### Searching crystals of four elements for a target maximum zone-centre phonon frequency without LO shift

The task is to identify which of 9 crystals of four elements reaches a maximum zone-centre phonon frequency without LO shift of 344.4 cm⁻¹ within 10.0 cm⁻¹. Calculations with PET-OMat-S in UPET 0.3.1 treat one candidate at a time. For all candidates, the mean atomic mass is already available, as listed below.

```
candidate           mean atomic mass (u)
FeCo3Ni3Pd (P4mm)                  64.39
IrRuSiGe (P4mm)                    98.50
Cd3BiAs2N (P-6m2)                 101.44
Co2NiPdAs2 (P-62m)                 72.14
BaNi2SiGe (I4mm)                   71.09
Cu6HS2Cl (C2)                      48.19
GaIn2As2P (Imm2)                   80.03
V2Pd2Si3Ge (Pm)                    58.95
Al2InBAs4 (P3m1)                   59.91
```

Among crystals of four elements, a higher mean atomic mass mostly goes with a smaller value of maximum zone-centre phonon frequency without LO shift, according to earlier results. The search makes use of this.

Starting with Co2NiPdAs2, the maximum zone-centre phonon frequency without LO shift is found to be 298.4 cm⁻¹. This result is too low, so the next candidate has a lower mean atomic mass: BaNi2SiGe, with 71.09 u. It gives 349.6 cm⁻¹. With this result the search for a crystal matching 344.4 cm⁻¹ is complete.